**Setting the effective electron mass of H4C4NO (C2/c) by pressure**

At which pressure does the effective electron mass of H4C4NO (C2/c) reach 1.77 mₑ, within 0.04 mₑ? Calculations with rVV10 in the unnamed code answer this question. Only the following settings are available for the runs: 0, 1.5, 3 and 4.5 GPa.

Starting at 0 GPa, the calculation yields 2.16 mₑ.

A value that is too high, from a first run at an extreme setting, leaves settings on one side only. Next in line was 1.5 GPa, which gave 1.75 mₑ.

The target of 1.77 mₑ is met within the tolerance, and no further runs are needed.

By interpolation, the value of exactly 1.77 mₑ corresponds to about 1.43 GPa.